## Finding the strain along [010] under uniaxial stress that gives B2PN (Cm) a chosen volume per atom

The goal is to find the strain along [010] under uniaxial stress that gives B2PN (Cm) a volume per atom of 9.577 Å³, within 0.010 Å³. Calculations with PBE+D3 in VASP are used for this. The calculations can only be done at -1.5, -0.75, 0, +0.75 and +1.5 %.

The search begins at 0 %. Here the result is 9.668 Å³.
So far the result is too high. Since stretching a crystal usually gives it more volume, the next setting should be -1.5 %. The run with -1.5 % gives 9.575 Å³.
The target of 9.577 Å³ is met within the tolerance. The search took two runs.
An interpolation between the runs gives about -1.468 % for exactly 9.577 Å³.